Using VASP 6.6.1 at the PBE level, we search for the biaxial strain in the (001) plane at which NaLuO2 (I4_1/amd) attains a band gap of 4.13 eV, to within 0.01 eV. The search is restricted to the discrete settings 0, +0.75, +1.5 and +2.25 %.

Starting at 0 %, we obtain 4.24 eV. With the extreme setting yielding an excessive value in the first run, the remaining candidates all lie on a single side. The subsequent calculation at +0.75 % returns 4.20 eV. A linear estimate from the two latest runs gives approximately +2.06 %. Running at the nearest available setting, +2.25 %, yields 4.06 eV. A straight line through the last two runs reaches the target at approximately +1.50 %. The nearest available setting, +1.5 %, gives 4.13 eV. This value meets the target within the tolerance, and no further calculations are required.